The aim here is to find the biaxial strain in the (001) plane at which Ga3AlN4 (Cm) attains a density of 5.10 g/cm³, to within 0.01 g/cm³. The answer comes from calculations with PBE, run in VASP. Calculations are available only at the following settings: 0, +1, +2 and +3 %.

At +1 %, the starting point, the calculation returns 5.22 g/cm³. It is well established that stretching a crystal usually lowers its density. As the current result was too high, the setting +3 % was the sensible next choice, and it returned 5.10 g/cm³. The result falls within the tolerance, which concludes the search.